## Target ionisation energy of AlN (P6_3/mmc): search over thickness of a film with (11-20) faces

Runs with PBEsol in VASP determine at which thickness of a film with (11-20) faces the ionisation energy of AlN (P6_3/mmc) comes to 4.76 eV, within 0.02 eV. No settings other than 6.6, 9.9, 13.2 and 16.5 Å are available for runs.

A first run at 16.5 Å yields 4.59 eV.
The result of the first run, made at an end of the range, is too low. Only settings on one side are left, and 9.9 Å comes next, giving 4.75 eV.
This meets the target within the tolerance. The search ends after two runs.